For LuB2 (P6/mmm), we need the share of Lu replaced by Hf at which its density of states near the Fermi level comes to 0.23 states/eV per atom within 0.01 states/eV per atom. We find it with PBE runs in ABINIT 10.8.3. Before these calculations, the crystal structures were relaxed with PBEsol. Any run has to use one of 0, 33.3, 66.7 and 100 %.

We start at 66.7 % and obtain 0.16 states/eV per atom. Too low so far. To find the right direction, a second run at 33.3 % is made, giving 0.23 states/eV per atom. That is close enough to the target of 0.23 states/eV per atom, and the search stops here.